### Tuning the mean nearest-neighbour distance of Si2GeC (P3m1) by thickness of a film with (11-20) faces

At which thickness of a film with (11-20) faces does the mean nearest-neighbour distance of Si2GeC (P3m1) come to 1.988 Å, within 0.001 Å? I used PBEsol calculations in Quantum ESPRESSO 7.5 to find out. I can only run the calculation at the following settings: 3.4, 5.1, 6.8 and 8.5 Å.

I started at 8.5 Å, which gives 2.003 Å. My first run used a setting at one end of the range, and its value came out too high. That leaves only the settings on one side, so I ran 6.8 Å next. It gives 1.990 Å. That was the right direction, but not far enough. The next run, at 5.1 Å, gives 1.988 Å. I accepted this value, since it lies within the tolerance, and made no further runs.